Among crystals of space group Pmm2, a crystal with the wanted mean nearest-neighbour distance

Among 14 crystals of space group Pmm2, the aim is to find a crystal with a mean nearest-neighbour distance of 2.001 Å, within 0.040 Å. The calculations use PBE in CP2K and treat one candidate at a time. The candidates are listed below together with their known mean atomic masses.

```
candidate    mean atomic mass (u)
NbAgIrMo                      122
ZrHf2NbO8                      56
SnPbTeS                       121
ZrHf2Al                       119
CaTi2PbO6                      44
InBSbAs                        81
Zr2NbVSi4                      55
CdGeCS                         57
Al5NiAg2                       51
AlGaB2As4                      52
Sn8Te3Se3S2                   102
TiNbCN                         42
Al4SbAs3                       57
ZrTi3Si4                       43
```

Since earlier results for crystals of space group Pmm2 show a higher mean atomic mass mostly going with a larger mean nearest-neighbour distance, the mean atomic mass is used to guide the choice. The search starts with CdGeCS, which gives a mean nearest-neighbour distance of 2.150 Å. With the value too high, a candidate with a lower mean atomic mass follows. CaTi2PbO6, whose mean atomic mass is 44 u, gives 1.979 Å. This matches the target of 2.001 Å, so the search stops with this crystal.